### Searching films with (101) faces for a given ionisation energy

There are 12 candidates, all films with (101) faces. The goal is an ionisation energy of 5.548 eV, with a tolerance of 0.200 eV. Calculations use HSE06@PBE in GPAW 26.7.0, one crystal at a time. All crystal structures come from an earlier relaxation with r2SCAN.

The table lists the band gap for each candidate. The values come from earlier calculations.

| candidate | crystal structure | film | band gap (eV) |
|---|---|---|---|
| SiGe2(101) | I4_1/amd | 11.6 Å, H-capped | 1.621 |
| GeO2(101) | rutile | 12.1 Å | 3.633 |
| PtS(101) | P4_2/mmc | 12.1 Å | 1.359 |
| ZnIn2Se4(101) | I-42m | 5.1 Å | 2.187 |
| NaReO4(101) | I4_1/a | 9.8 Å | 5.425 |
| Na4SeS(101) | P4/mmm | 11.5 Å | 3.106 |
| MgF2(101) | rutile | 7.7 Å | 8.301 |
| Bi2SeO2(101) | I4/mmm | 11.1 Å | 2.146 |
| NaMgSb(101) | P4/nmm | 11.8 Å | 1.118 |
| TlS(101) | I4/mcm | 7.7 Å | 2.057 |
| Hf2N2O(101) | I4/mmm | 7.4 Å | 3.851 |
| RbInTe2(101) | I4/mcm | 11.3 Å | 2.099 |

Earlier results for films with (101) faces show a trend. Those with a larger band gap mostly have a higher ionisation energy. This guides the choice. Candidate one is GeO2(101). Result: 8.647 eV. That is too high. The next candidate has a smaller band gap: NaMgSb(101), at 1.118 eV. It gives 4.997 eV. Fitting a straight line to the last two points gives a band gap of about 1.498 eV. SiGe2(101), at 1.621 eV, is the nearest match left. It yields 4.744 eV. The result for SiGe2(101) moved away from the target. This goes against the rule of thumb. The band gap alone does not decide the outcome. Since the value is too low, the next crystal should have a larger band gap. The choice is ZnIn2Se4(101), at 2.187 eV, and it yields 6.796 eV. A straight line through the last two results puts the target at a band gap of about 1.843 eV. Of the remaining candidates, TlS(101) comes nearest, at 2.057 eV. It gives 5.519 eV. This is the crystal that was looked for. The search took five runs.